**Matching a set volume per atom: survey of crystals with the zinc-blende structure**

We require a crystal, from 12 crystals with the zinc-blende structure, whose volume per atom is 15.9 Å³ (tolerance 0.7 Å³). Each candidate is calculated in turn with UPET at the PET-MAD-S 1.6 level. Each candidate's mean atomic mass is known in advance, as shown here.

| candidate | mean atomic mass (u) |
|---|---|
| MgO | 20 |
| AgS | 70 |
| AlP | 29 |
| BSb | 66 |
| InAs | 95 |
| BN | 12 |
| CdTe | 120 |
| GeC | 42 |
| GaSb | 96 |
| TiC | 30 |
| InP | 73 |
| AgTe | 118 |

In crystals with the zinc-blende structure, earlier calculations show the volume per atom tending to be larger when the mean atomic mass is higher. Candidates are chosen with this in mind.

Starting with GaSb, the volume per atom comes out at 28.9 Å³. Being too high, this points towards a lower mean atomic mass. The candidate GeC, with a mean atomic mass of 42 u, gives 11.9 Å³. The last two results, joined by a straight line, point to a mean atomic mass of about 55 u. BSb, with 66 u, is the closest remaining candidate and gives 18.1 Å³. Search closed after three runs. On the results to date and the rule used to guide the search, the required crystal should have a mean atomic mass between 42 u and 66 u. None of the candidates not yet tried falls within that range. The nearest result was that of BSb, at 18.1 Å³.